The aim is to find, among 11 crystals that contain vanadium, a crystal whose formation energy is -2.682 eV/atom to within 0.100 eV/atom. The formation energy was computed with PBE in SIESTA, one candidate at a time.

We list below the mean atomic mass of all candidates, which is known beforehand.

```
candidate         mean atomic mass (u)
V2Cd2O7 (C2/m)                    39.9
VMoSi2Ge2 (F222)                  58.1
VMo4 (Fmmm)                       86.9
ZrTi2VSi4 (Pmm2)                  43.8
Zr2VZn3 (R-3m)                    71.6
VFeNiSi (I-4m2)                   48.4
Ta2VC3 (P-3m1)                    74.8
VSO5 (Pnma)                       23.3
V4Zn5 (I4/mmm)                    59.0
TiNbV2O8 (Pm)                     30.9
Ti3VO8 (Cm)                       26.9
```

Earlier results for crystals that contain vanadium show that those with a higher mean atomic mass mostly have a higher formation energy. We use this to guide the choice of candidates. The first candidate is V2Cd2O7, whose formation energy comes out as -2.037 eV/atom. Since the result is too high, we moved to a lower mean atomic mass and calculated TiNbV2O8 (30.9 u), obtaining -2.630 eV/atom. This crystal satisfies the target of -2.682 eV/atom, which ends the search.